Question: which of 15 crystals of four elements has a formation energy of -0.798 eV/atom, within 0.090 eV/atom? The formation energy is calculated for one candidate at a time, with PBEsol in VASP. Known volume per atom values for the candidates, from earlier calculations:

```
candidate    structure  volume per atom (Å³)
Ca2ZrTaO6       P4/mmm                 13.21
Zn2Cd4Se3S3       P3m1                 24.53
NaLi2Rh3O6        C2/m                  9.84
GeSnSeS3          C2/m                 22.03
HgSiH2O4            Pm                  8.59
NiCu2Ag3Sb2        R3m                 16.33
Cd3HgSe2S2        P3m1                 26.67
Ta2W3CN4         P-6m2                 10.44
Cd2PbTe2Se        Imm2                 35.73
PdIrSiGe        Pmn2_1                 14.92
CdSi2PbO7           C2                 12.63
Mg2ZnHgS4         P4mm                 18.01
Na3LiNb4O12         R3                 11.67
Sr2MnNiO6       P4/mmm                 10.77
Mg4Hg4Se3S5        R3m                 25.31
```

Guide for the choice: in earlier results for crystals of four elements, volume per atom and formation energy mostly rise together. Run 1 is Cd3HgSe2S2. Result: -0.471 eV/atom. The result is above target. Next comes Zn2Cd4Se3S3, whose volume per atom is smaller at 24.53 Å³, and it gives -0.600 eV/atom. Linear estimate: target at a volume per atom near 21.25 Å³. Of the remaining candidates, GeSnSeS3 at 22.03 Å³ comes closest. Result: -0.314 eV/atom. Contrary to the guide, GeSnSeS3 gives a result further from the target. The search goes on with the volume per atom as a rough pointer only. Since the value is too high, a crystal with a smaller volume per atom is chosen next. This is Mg2ZnHgS4, with 18.01 Å³, and it gives -0.845 eV/atom. That matches. Search done after four runs.